Volume per atom of LiMnO2 (Pmmn) as a function of biaxial strain in the (010) plane, and where it meets the target

We want to know at which biaxial strain in the (010) plane the volume per atom of LiMnO2 (Pmmn) comes to 9.236 Å³, give or take 0.007 Å³. The calculations were done with r2SCAN in VASP. Keep in mind that we can run it at 0, +0.5, +1 and +1.5 %, and at no other setting.

I started at 0 %, which gave 9.100 Å³. The value so far is too low. Since stretching a crystal usually gives it more volume, the next setting belongs on the side that corrects this, so I tried +1 %, which gives 9.192 Å³. A linear estimate from the last two runs gives about +1.48 %. The next run was therefore at +1.5 %, the nearest available setting, with a result of 9.238 Å³. That meets the target within the tolerance, so there was no need to go further. In all, the search used three runs.